### Matching a desired Young's modulus within a set of crystals that contain tantalum

We wish to identify which of 11 crystals that contain tantalum comes within 10.00 GPa of a Young's modulus of 393.73 GPa. Each candidate is calculated separately in UPET 0.3.1 with PET-OMat-S.

We start from earlier calculations, which provide the formation energy of each candidate. The following table summarizes them.

| candidate | structure | formation energy (eV/atom) |
|---|---|---|
| TaNb3P4 | Cc | −0.97 |
| TaV2SiC2 | P3m1 | −0.55 |
| TaNi2Si | P4mm | −0.30 |
| TaCoSi2 | Pmmm | −0.22 |
| TaWC | P3m1 | −0.36 |
| TaNb3PN3 | Pm | −0.90 |
| TaVCN | Pmn2_1 | −0.75 |
| TiTaAl2Co4 | P4/mmm | −0.46 |
| TaTlPt | half-Heusler | −0.06 |
| TiTaNbC3 | P3m1 | −0.71 |
| TaNbAl4Ni2 | Cm | −0.25 |

Among crystals that contain tantalum, a higher formation energy has mostly gone together with a lower Young's modulus in earlier results. This helps us decide which candidate to try next.

A first calculation is made for TaCoSi2. The result is 114.34 GPa. The result lies below the target. We therefore turn to TaNb3PN3, which has a lower formation energy of −0.90 eV/atom, and obtain 392.19 GPa. This completes the search: TaNb3PN3 reaches 392.19 GPa, which meets the target. It took two runs in all.